**A screen of crystals of three elements by volume per atom**

The runs below search 12 crystals of three elements for one whose volume per atom is 23.33 Å³, allowing 0.70 Å³ either way. Each run covers one candidate and uses PBE+D4 in CP2K. The search uses the mean atomic mass of each candidate, already known and given in this table.

| candidate | mean atomic mass (u) |
|---|---|
| Ga3AsN2 (Imm2) | 52.02 |
| LiMgBi (P4/nmm) | 80.08 |
| AlB3P4 (Pmm2) | 22.91 |
| GaInO2 (R3m) | 54.14 |
| GaAlSb2 (P-4m2) | 85.06 |
| K3SbS4 (I-43m) | 45.91 |
| GaIn4Sb5 (Imm2) | 113.78 |
| LiGaO2 (P3m1) | 27.17 |
| In2AsP (R3m) | 83.88 |
| GaAgO2 (P6_3/mmc) | 52.40 |
| MgZnSe2 (Cm) | 61.91 |
| CuAuBr2 (P-4m2) | 105.08 |

For crystals of three elements, the mean atomic mass and the volume per atom have mostly risen together in earlier results. Those with a higher mean atomic mass tend to have a larger volume per atom, and this guides the choice.

The first candidate is GaAgO2, and its volume per atom comes out as 12.22 Å³. That is below the target. The next candidate therefore has a higher mean atomic mass: GaAlSb2, at 85.06 u, which gives 29.11 Å³. Drawing a straight line through the last two points gives a mean atomic mass of roughly 73.88 u for the target, and the nearest remaining candidate, LiMgBi (80.08 u), yields 23.36 Å³. This crystal fits the search, and no further candidates are needed.